At what biaxial strain in the (0001) plane does the minimum direct gap of ScInO3 (R32) come to 3.566 eV, within 0.030 eV? To answer this, we carried out r2SCAN calculations with VASP 6.6.1. Only the settings -1, 0, +1 and +2 % are accessible in these calculations.

The first run, at 0 %, gives 3.737 eV.

Because the value is too high and one run gives no direction, we made a second run at +1 %. This yields 3.571 eV.

This is within the tolerance of the target, and the search ends here.